At which biaxial strain in the (10-10) plane does the density of ZnHgS2 (P3m1) reach 6.230 g/cm³, within 0.006 g/cm³? Calculations with PBEsol in GPAW answer this. For this question the available settings are -1, -0.5, 0, +0.5 and +1 %, and the answer must be drawn from among them.

The first run, at 0 %, gives 6.173 g/cm³. The value so far is too low. Since stretching a crystal usually lowers its density, the next setting lies on the side that corrects this, and it is -1 %. It gives 6.229 g/cm³. That is within the tolerance, and the search stops here.